**Tuning the density of GaSb (zinc blende) by share of Ga replaced by Al**

We looked for the share of Ga replaced by Al at which the density of GaSb (zinc blende) comes to 4.52 g/cm³, allowing a tolerance of 0.07 g/cm³. Each run used r2SCAN in GPAW. Bear in mind that we can only look at 0, 25, 50, 75 and 100 %, since those are the settings for which runs can be done here.

Starting from 100 %, the first result is 4.20 g/cm³.

The first run sat at one end of the available settings and its value came out too low. That leaves only the settings on one side, so the next run uses 75 %, which gives 4.52 g/cm³.

That meets the target within the tolerance, which ends the search after two runs.